Among 12 crystals of space group I-4, we look for a mean nearest-neighbour distance of 1.90 Å. Anything within 0.05 Å will do. The mean nearest-neighbour distance comes from PET-OMAD-S calculations in UPET, done for one candidate after another. The mean atomic mass needs no new calculation. Here are the known values for all candidates.

| candidate | mean atomic mass (u) |
|---|---|
| Si9Sn | 37 |
| ZrHfGe2O8 | 45 |
| InTlTeS4 | 82 |
| SrMo2PbO8 | 51 |
| ZnGaInTe4 | 109 |
| TiSiGe2N4 | 35 |
| LiH2N | 6 |
| NaLi3H8N4 | 7 |
| Hg2SnSe4 | 119 |
| Si9Pb | 46 |
| ZnHgSnSe4 | 100 |
| Si9Ge | 33 |

In earlier results for crystals of space group I-4, mean atomic mass and mean nearest-neighbour distance mostly rise together. So we pick candidates by their mean atomic mass.

We begin with LiH2N. Its calculated mean nearest-neighbour distance is 1.29 Å. To bring the value up, the next candidate has a higher mean atomic mass: SrMo2PbO8 (51 u). The result is 1.91 Å. This crystal meets the target, 1.90 Å, and we stop after two runs.